**Density of crystals of space group Pm: search for a target value**

To identify a crystal with a density of 5.022 g/cm³ (tolerance 0.100 g/cm³) among 16 crystals of space group Pm, candidates were calculated sequentially with PET-OMat-S+D3(BJ) in UPET.

Candidates and their known mean atomic masses:

```
candidate      mean atomic mass (u)
Mg2PbI3Br3                    97.36
GaIn2BP4                      54.26
In4SbAsP2                     89.74
Sb2TeSeS                      96.43
Al2InBP4                      37.94
Bi4SeS3Cl4                    96.07
Ga4SbAsP2                     67.19
TaNbV2O10                     38.27
Mg4Zn4TeSe7                   64.95
Al3BN4                        18.47
Si5SnN8                       26.51
Ga4Se3S                       68.48
GaIn5P6                       69.14
Sb8Te3Se9                    103.38
Al4SbAsP2                     45.82
CdCu4HgSi2Se8                 78.45
```

The selection uses a trend from earlier results for crystals of space group Pm: where the mean atomic mass is higher, the density is mostly higher.

The first candidate is Al3BN4. Its density comes out as 3.319 g/cm³. The result falls short of the target. The next candidate has a higher mean atomic mass: Mg4Zn4TeSe7 (64.95 u), which gives 4.314 g/cm³. From a straight line through the two most recent results, the target lies at a mean atomic mass of about 98.02 u. The next run is therefore Mg2PbI3Br3 (mean atomic mass 97.36 u), giving 4.957 g/cm³. With this result the target of 5.022 g/cm³ is met. This is the crystal sought.